Calculations with PBE in Quantum ESPRESSO are run on 13 films that contain zirconium in turn. The aim is an ionisation energy of 6.95 eV. The tolerance is 0.10 eV. The structures used here come from a prior relaxation with PBEsol. Each candidate has a band gap from earlier calculations. These values are collected in the following table.

```
candidate	crystal structure	film	band gap (eV)
ZrSnS4(110)	–	8 Å, S at the surface	0.927
ZrO2(001)	P2_1/c	10.4 Å	3.582
Zr2SO3(100)	–	10 Å, S at the surface	1.402
ZrHfO4(010)	P2_1/m	3.4 Å	4.398
ZrGeO4(100)	Cmmm	13.1 Å	1.225
Zr3Si3Se4O8(001)	–	8 Å, Se at the surface	0.320
ZrSiO4(001)	–	8 Å, O at the surface	4.173
ZrS2(010)	P2_1/c	12.7 Å	0.764
SrZrO3(100)	Pnma	11.6 Å	3.670
Zr2AuIrSn2(11-20)	R3m	4.5 Å	0.160
Zr3Si3S4O8(001)	–	8 Å, S at the surface	1.264
Zr3Sn3Te2S10(110)	–	8 Å, Te at the surface	0.312
ZrHfS4(010)	P2_1/c	12.5 Å	0.995
```

Earlier results cover films that contain zirconium. They show that a larger band gap mostly comes with a higher ionisation energy. The workflow uses this to pick candidates. The first calculation is for ZrSnS4(110). The ionisation energy is 6.17 eV. The result lies below the target. The search moves to a larger band gap. The next candidate is Zr2SO3(100), with 1.402 eV. It yields 6.58 eV. The value falls short of the target. A crystal with a larger band gap is chosen next: ZrO2(001), at 3.582 eV. It gives 7.01 eV. Its result matches the target of 6.95 eV within the tolerance. This crystal is the one sought.